Among 12 crystals of space group P-3m1 that contain sulfur, a crystal is sought whose minimum optical phonon frequency equals 27.86 cm⁻¹, within 0.60 cm⁻¹. Each candidate is calculated in turn with MACE-MPA-0+D3(BJ) in MACE.

The table below gives the mean atomic mass of each candidate, which is available in advance.

<table>
<tr><th>candidate</th><th>mean atomic mass (u)</th></tr>
<tr><td>In2SeS</td><td>85.17</td></tr>
<tr><td>Al2SeS</td><td>41.25</td></tr>
<tr><td>ZrTi2S6</td><td>42.15</td></tr>
<tr><td>ZrPtS4</td><td>69.09</td></tr>
<tr><td>SrCa2S3</td><td>43.99</td></tr>
<tr><td>Mg2Al2Te2S3</td><td>50.44</td></tr>
<tr><td>Mg2In2Te2S3</td><td>69.96</td></tr>
<tr><td>MoSeS</td><td>68.99</td></tr>
<tr><td>PtSnS4</td><td>73.67</td></tr>
<tr><td>Sn5Se2S8</td><td>67.20</td></tr>
<tr><td>Ga2SeS</td><td>62.62</td></tr>
<tr><td>Mg2Ga2Te2S3</td><td>59.94</td></tr>
</table>

Among crystals of space group P-3m1 that contain sulfur, a higher mean atomic mass has mostly gone with a lower minimum optical phonon frequency in earlier results. The choice of candidate follows this.

As a starting point, MoSeS is calculated, giving a minimum optical phonon frequency of 20.12 cm⁻¹. Too low a result leads to Ga2SeS, a candidate with a lower mean atomic mass (62.62 u). The calculation gives 25.45 cm⁻¹. The last two results, on a straight line, point to a mean atomic mass near 59.74 u. Among the candidates not yet calculated, Mg2Ga2Te2S3 (59.94 u) lies nearest and gives 28.43 cm⁻¹. With this value inside the tolerance, the search is complete after three runs.